Searching films that contain arsenic for a crystal with a given electron affinity

One candidate at a time, PBE calculations in CP2K give the electron affinity of 15 films that contain arsenic, until one reaches 3.813 eV within 0.030 eV. The crystal structures were relaxed beforehand with a different method, PBEsol. Earlier calculations provide the band gap for the candidates as follows.

| candidate | crystal structure | film | band gap (eV) |
|---|---|---|---|
| Al3Ga2As3P2(11-20) | R3m | 4.0 Å | 1.9 |
| Ga3Sb2As(100) | I-4m2 | 10.6 Å | 0.4 |
| ZnCdAsI(11-20) | R3m | 4.4 Å | 2.5 |
| Cd2AsBr(11-20) | P3m1 | 4.2 Å | 1.2 |
| AlGa3As2P2(010) | Cm | 5.9 Å | 0.3 |
| Al4InAs3P2(11-20) | R3m | 4.0 Å | 2.0 |
| MgSnAs2(11-20) | R3m | 8.6 Å | 0.6 |
| Al3AsN2(11-20) | P3m1 | 6.5 Å | 0.5 |
| Ga2SbAs(11-20) | R3m | 10.4 Å | 0.6 |
| AlGaInAs3(010) | Imm2 | 8.2 Å | 1.0 |
| Al2AsP(11-20) | R3m | 11.8 Å | 1.1 |
| In3SbAsP(010) | Imm2 | 8.7 Å | 0.7 |
| Al3As2P(010) | Cc | 17.9 Å | 1.0 |
| In3As2P(110) | – | 13 Å, P at the surface | 0.6 |
| GaAlAs2(11-20) | P3m1 | 10.0 Å | 1.3 |

Among films that contain arsenic, a larger band gap mostly goes with a smaller electron affinity, according to earlier results. This guides the choice of candidates. The search starts with AlGa3As2P2(010), which gives 5.014 eV. To lower the result, the search moves to a larger band gap, choosing Al4InAs3P2(11-20) (2.0 eV). Its result is 3.819 eV. This crystal meets the target of 3.813 eV, found after two runs.